Finding the biaxial strain in the (001) plane that gives ZrHfO4 (P-4m2) a chosen density

At which biaxial strain in the (001) plane does the density of ZrHfO4 (P-4m2) equal 8.35 g/cm³, within 0.03 g/cm³? Calculations with AM05 in Quantum ESPRESSO 7.5 settle it. The search is limited to -2, -1, 0, +1 and +2 %. Runs cannot be made at any other setting.

The search starts at +1 %. The result is 8.21 g/cm³.

So far the result is too low. Since stretching a crystal usually lowers its density, the search moves to 0 %. That run gives 8.35 g/cm³.

This run at 0 % gives 8.35 g/cm³. That is close enough to 8.35 g/cm³. The search ends here.